The question is which of 13 films that contain aluminium has an electron affinity of 4.30 eV, within 0.04 eV. Candidates were calculated one after another with PBEsol using CP2K. Prior to these calculations, the structures were relaxed with r2SCAN.

For each candidate, the band gap is known from previous calculations and is shown in the table below.

| candidate | crystal structure | film | band gap (eV) |
|---|---|---|---|
| Al2InSb3(100) | I-4m2 | 4.4 Å | 1.2 |
| Al2In3As3P2(11-20) | R3m | 8.3 Å | 1.3 |
| Al4GaSb2As3(11-20) | R3m | 4.2 Å | 1.6 |
| AlGa2InP4(010) | Cm | 7.8 Å | 1.7 |
| Al3SbPN(010) | Cm | 5.4 Å | 0.4 |
| Al2GaAs2P(11-20) | P3m1 | 4.0 Å | 1.9 |
| AlGaAsN(11-20) | R3m | 3.6 Å | 2.1 |
| NbAlO4(001) | C2/m | 6.2 Å | 3.6 |
| AlAs(110) | zinc blende | 8.0 Å | 1.1 |
| Al2Se3(010) | Cc | 13.4 Å | 1.8 |
| LaAlO3(11-20) | R-3c | 10.7 Å | 3.5 |
| Al2SbAs(11-20) | P3m1 | 8.4 Å | 1.3 |
| AlGa4Sb2As3(11-20) | R3m | 4.1 Å | 1.4 |

Among films that contain aluminium, a larger band gap has been found in earlier results to go mostly with a smaller electron affinity, and the choice of candidates was guided accordingly.

1. The calculation for Al4GaSb2As3(11-20), taken first, gave 3.74 eV.
2. As the value fell short of the target, Al3SbPN(010), whose band gap is smaller at 0.4 eV, was calculated next and gave 4.66 eV.
3. By a linear estimate from the two latest results, the target corresponds to a band gap of about 0.9 eV. The closest remaining candidate, AlAs(110) at 1.1 eV, yielded 4.28 eV.

This crystal is thus the one that was looked for, and no further candidates were calculated.